I want the density of Mo2TeSeS2 (P3m1) to come to 6.115 g/cm³, within 0.007 g/cm³, and I search for the biaxial strain in the (0001) plane that achieves this with rVV10 calculations in the unnamed plane-wave code. Runs are available at -0.5, 0, +0.5 and +1 % and at no other setting.

Starting at 0 %, I obtain 6.069 g/cm³. The current result is too low. I use the fact that stretching a crystal usually lowers its density to choose the side, and run -0.5 %. The result is 6.115 g/cm³. This is within the tolerance of the target, so I stop here after two runs.